The aim is to find, among 13 crystals that contain arsenic, a crystal whose band gap comes to 0.870 eV within 0.040 eV. The band gap of one candidate at a time is calculated with LDA in FLEUR. Structural relaxation was done in a separate, earlier step with PBEsol, and the values here were computed on the resulting structures.

The following table lists the candidates together with their mean atomic masses, which were available beforehand.

| candidate | structure | mean atomic mass (u) |
|---|---|---|
| Bi2AsTe3 | P-3m1 | 145.95 |
| GaAs | zinc blende | 72.32 |
| Ga2In2SbAs3 | Pm | 89.45 |
| AlAs | Pa-3 | 50.95 |
| NaMgAs | P4/nmm | 40.74 |
| GaIn2AsP2 | P3m1 | 72.71 |
| In3As2P | P3m1 | 87.55 |
| AlBiAsP | P3m1 | 85.46 |
| Al3Sb2As | I-4m2 | 66.56 |
| Ga2AsN | P3m1 | 57.09 |
| K2AgAs | Cmcm | 65.25 |
| AlInAsP | P3m1 | 61.92 |
| Ga2AsP | Pmn2_1 | 61.34 |

Earlier results for crystals that contain arsenic show that those with a higher mean atomic mass mostly have a smaller band gap, and this guided the choice of candidates.

The search starts with Bi2AsTe3, whose band gap comes out at 0.000 eV. To bring the value up, the search turns to Ga2In2SbAs3, which has a lower mean atomic mass of 89.45 u. Its result is 0.000 eV. Since the value lies below the target, the search moves to a lower mean atomic mass and takes NaMgAs (40.74 u), which yields 0.897 eV. With this the search ended, since this crystal meets the target of 0.870 eV, after three runs in total.